On the dependence of the lattice parameter a of CoSi (P2_13) on share of Co replaced by Fe

This section determines the share of Co replaced by Fe at which CoSi (P2_13) attains a lattice parameter a of 4.391 Å, within 0.001 Å, using PBEsol calculations carried out in VASP. Calculations are available at 0, 6.25, 12.5 and 25 % and at no other settings.

The search opens with a run at 6.25 %, which gives 4.388 Å.

This is too low. Since a single run does not show in which direction to move, a second run is made at 0 %. It gives 4.386 Å.

According to a straight line through the two most recent results, the target lies at about 15.6 %. Since the nearest setting available is 12.5 %, the next run is made there and gives 4.391 Å.

Since this falls within the tolerance, the search is complete.